Which of 8 crystals that contain carbon has a mean nearest-neighbour distance of 2.198 Å, within 0.020 Å? We calculate the mean nearest-neighbour distance for one candidate at a time, with LAK in VASP 6.6.1. The mean atomic mass is already known for every candidate. The table lists it.

```
candidate	structure	mean atomic mass (u)
Si2GeC3	P3m1	27.5
Y6Al2C	Fm-3m	66.6
Zr4P4C	I4/mmm	55.6
Ti4AlGaC2	P-6m2	39.0
Hf2Ti2WC5	R3m	69.7
GeSiC2	R3m	31.2
HfTa2MoC4	R3m	85.5
NbSiC2	P-4m2	36.3
```

Earlier results hold a useful hint for crystals that contain carbon. Those with a higher mean atomic mass tend to have a larger mean nearest-neighbour distance. So the mean atomic mass guides the search. We start with GeSiC2. The result is 1.914 Å. This lies below the target. So we move to a higher mean atomic mass. Y6Al2C has 66.6 u and gives 2.639 Å. Linear estimate puts the mean atomic mass at about 45.1 u, so Ti4AlGaC2 (39.0 u) is next. It gives 2.312 Å. The value is above the target. Next comes NbSiC2, whose mean atomic mass is lower at 36.3 u. The result is 1.980 Å. No crystal was found. The wanted mean atomic mass lies between 36.3 u and 39.0 u, judging by the results and the rule that guided the search. The untried candidates all fall outside this range. The closest was Ti4AlGaC2, with 2.312 Å.